We look for a crystal with a band gap of 0.51 eV, within 0.07 eV. There are 14 crystals of space group Cm that contain sulfur to choose from. Each candidate is calculated on its own, with LDA in GPAW. For each candidate, the formation energy is known from earlier work. Here are the values.

```
candidate	formation energy (eV/atom)
GePbS3	-0.3187
Ge2Pb2Te3Se2S	-0.1597
Cd6Te3SeS2	-0.4772
Cd4Se3S	-0.5744
Ge2Sb2Se2S3	-0.2784
Cs2Cd2Sb2SeS5	-0.7280
Zn3CdS4	-0.8346
MgZn2S3	-1.0985
Cd6TeSe2S3	-0.5618
Ge2Sb2SeS4	-0.3012
ZnCd3TeSe2S	-0.5376
Cs2Hg2Sb2SeS5	-0.6087
Pt3Se4S2	-0.4542
WMoC2S2	0.2919
```

This rule holds for crystals of space group Cm that contain sulfur in earlier results: if the formation energy is higher, the band gap is mostly smaller. It guides the search.

For Pt3Se4S2, the first candidate, the band gap is 0.00 eV. The result is too low, so we go to a lower formation energy. The next candidate is Cs2Cd2Sb2SeS5 (formation energy -0.7280 eV/atom). We get 1.09 eV. A straight line through the last two results reaches the target at a formation energy of about -0.5823 eV/atom. The nearest remaining candidate is Cd4Se3S, with -0.5744 eV/atom. We get 0.54 eV. So this crystal is the one we wanted. We stop.